Goal: a minimum direct gap of 2.4 eV, within 0.1 eV, among 11 crystals that contain zirconium. Method PBEsol, program VASP 6.6.1, one crystal per run. Earlier calculations give the following volume per atom for the candidates.

| candidate | structure | volume per atom (Å³) |
|---|---|---|
| ZrHfSi2O8 | Amm2 | 11.1 |
| ZrTiO4 | P2_1/c | 11.5 |
| CaZrO3 | I4/mcm | 13.0 |
| Ba2Zr2Ge3O12 | R-3 | 12.1 |
| Zr2HfSiO8 | C222 | 12.6 |
| ZrGe2S2O4 | P1 | 17.3 |
| MgZrInIr | F-43m | 17.6 |
| Zr2HfPb3S9 | P3m1 | 25.2 |
| Na2ZrMoO6 | R3 | 12.1 |
| ZrSiO4 | I4_1/a | 9.8 |
| SrZrSO2 | P4/mmm | 17.5 |

Among crystals that contain zirconium, those with a larger volume per atom have mostly had a smaller minimum direct gap in earlier results, so the search uses volume per atom as a guide.

The first candidate, Ba2Zr2Ge3O12, gives 3.4 eV. Above target. The next candidate, ZrGe2S2O4, has a larger volume per atom of 17.3 Å³ and returns 2.4 eV. This crystal fits. No further candidates checked.